# Screening crystals of three elements for a target density of states near the Fermi level

Out of 8 crystals of three elements, I want one whose density of states near the Fermi level comes to 1.3 states/eV per atom within 0.1 states/eV per atom. The calculations use RPBE in the unnamed plane-wave code, and I do them for one candidate at a time. The crystal structures were relaxed beforehand with PBEsol.

The table below gives the known mean atomic mass of each candidate.

| candidate | mean atomic mass (u) |
|---|---|
| MnCrF4 (Cmmm) | 30 |
| LaMnZn2 (P4/mmm) | 81 |
| GaAl3As4 (P-3m1) | 56 |
| MnCuF4 (Cmmm) | 32 |
| Fe2NiRu (P4/mmm) | 68 |
| CoNi2Pt (Cmmm) | 93 |
| MnNi2Pt (Cmmm) | 92 |
| FeNi2Pt (Cmmm) | 92 |

For crystals of three elements, earlier results link a higher mean atomic mass to a higher density of states near the Fermi level in most cases. That guided which candidate I took.

First run: GaAl3As4, giving 0.3 states/eV per atom. Since the result is below the target, I picked a crystal with a higher mean atomic mass: CoNi2Pt, at 93 u. It gives 1.3 states/eV per atom. This is the crystal I was looking for, so the search ends here.